We are looking among 17 crystals that contain germanium for one with a minimum direct gap of 1.651 eV, to within 0.200 eV. Each candidate is calculated separately with PBEsol in the unnamed code.

From earlier calculations we already know the formation energy of every candidate. Here they are:

```
candidate   structure  formation energy (eV/atom)
Cd2SiGeN4         I-4                      -0.361
ZrHfSiGeO8        I-4                      -2.914
Si5Ge            P3m1                       0.007
ZnGePbSe4         I-4                      -0.310
HfGeO4          P-6m2                      -2.420
Zr3GeO8         I-42m                      -3.083
ZrTiGe2O8        Immm                      -2.467
SiGeO4             P2                      -2.245
Ba2ZrGeO6        Amm2                      -2.821
GeO2           P6_222                      -1.586
Ga2GeTe         I-42d                      -0.160
Ge3TeSeS         P3m1                      -0.192
Ge3C5           P-43m                       0.666
Zr2TiGeO8        Cmm2                      -2.886
ZrSiGe2O8        Cmm2                      -2.315
ZrSiGe2O6        Pmm2                      -2.107
Ca2SiGeN4         I-4                      -1.053
```

A useful guide for crystals that contain germanium: in earlier results, a higher formation energy mostly came with a smaller minimum direct gap. We choose candidates with this in mind. For ZrSiGe2O6, the first candidate, the minimum direct gap is 2.251 eV. To bring the value down we choose a higher formation energy: GeO2 has -1.586 eV/atom and gives 3.245 eV. The value for GeO2 moved the wrong way, which shows that the formation energy is not the whole story. We keep going. To bring the value down we choose a higher formation energy: Ga2GeTe has -0.160 eV/atom and gives 0.237 eV. A linear estimate from the last two results points to a formation energy of about -0.830 eV/atom. The closest remaining candidate is Ca2SiGeN4, at -1.053 eV/atom. It gives 3.664 eV. Drawing a straight line through the last two points, we expect the target near a formation energy of -0.528 eV/atom. So we take Cd2SiGeN4 (-0.361 eV/atom) and get 1.626 eV. The result lies within the tolerance, so this crystal is the one we wanted.